To find the pressure at which NbSiC2 (P6_3mc) had a volume per atom of 11.72 Å³, within 0.04 Å³, a series of PBE calculations was run in GPAW 26.7.0. Runs were possible at 0, 4, 8, 12 and 16 GPa and at no intermediate or further settings.

The first run, at 8 GPa, gave 11.95 Å³. At this stage the result was too high. It is known that pressure lowers the volume per atom, so the search moved to 16 GPa. There the value was 11.55 Å³. A linear estimate from the last two runs put the target at about 12.6 GPa, so the next run was made at the nearest available setting, 12 GPa. It gave 11.74 Å³. This met the target within the tolerance, which concluded the search.